Selection by density within a set of crystals of space group P4/mmm

Among 14 crystals of space group P4/mmm, which one has a density of 9.25 g/cm³? The tolerance is 0.30 g/cm³. Candidates are calculated one after another with r2SCAN in VASP. The known mean atomic mass of each candidate is given in the following table.

```
candidate  mean atomic mass (u)
BN                        12.41
La2In8Rh                 118.12
RbAgBr2                   88.29
NaScTe2                   80.79
ZrO                       53.61
TlSn                     161.54
TiPd                      77.14
TiAl                      37.42
LiMg                      15.62
CoP                       44.95
CaF2                      26.02
CsPbI2Br                 134.76
HfSi                     103.29
Ge2TeS                    76.23
```

Earlier results indicate a rule for crystals of space group P4/mmm. Those with a higher mean atomic mass mostly show a higher density. The search relies on this rule.

Candidate one is TiPd. Its calculated density is 8.32 g/cm³. Too low, so we move to a higher mean atomic mass. The candidate is RbAgBr2, at 88.29 u. The calculation yields 4.52 g/cm³. For RbAgBr2, the result went the wrong way. The mean atomic mass alone does not determine the outcome. As the result is too low, TlSn is taken next, its mean atomic mass of 161.54 u being higher. The calculation gives 9.42 g/cm³. This crystal meets the requirement. The search ends after three runs.